Here the goal is a density of 7.29 g/cm³ for InAgO2 (R-3m), to within 0.01 g/cm³, by adjusting the biaxial strain in the (0001) plane. I did the calculations with PBEsol in GPAW 26.7.0. For this I'm restricted to runs at -1, -0.5, 0, +0.5 and +1 %.

First I tried 0 %. That gives 7.24 g/cm³. So far the value is too low. We know that stretching a crystal usually lowers its density, so the next setting I tried was -0.5 %. It gave 7.29 g/cm³. This one is on target: -0.5 % gives 7.29 g/cm³. In total I needed two runs.